## Finding the strain along [11-20] under uniaxial stress at which WP (WC type) reaches a target volume per atom

Using PBE in SIESTA, we search for the strain along [11-20] under uniaxial stress at which the volume per atom of WP (WC type) equals 14.82 Å³ to within 0.01 Å³. In answering this, we are restricted to the settings at which a run can be made, namely -2, -1, 0, +1 and +2 %.

At 0 %, the first calculation gives a value of 14.76 Å³. To correct a value that is too low, we use the fact that stretching a crystal usually gives it more volume. It points to +2 % as the next setting, for which we find 14.90 Å³. The straight line through the two most recent runs crosses the target at about +0.9 %. Taking the closest available setting, +1 %, we find 14.83 Å³. The result therefore lies close enough to the target of 14.82 Å³, and we stop after three runs.